**What pressure gives Hg3PbTe3Se (P4/mmm) the change in volume per atom we want?**

The question here is which pressure brings the change in volume per atom of Hg3PbTe3Se (P4/mmm) to -7.216 %, within 0.300 %. We answer it with PET-OMAD-S calculations in UPET 0.3.1. The possible settings are 1.5, 3, 4.5 and 6 GPa. Runs at other values are not an option.

The search opens at 6 GPa, with a result of -8.802 %. The opening run sat at one end of the range of settings, and its value was too low. With only one direction left to explore, we move to 4.5 GPa, which produces -7.017 %.

This is close enough to the target of -7.216 %, and the search stops. An interpolation between the runs suggests that exactly -7.216 % would come at about 4.67 GPa.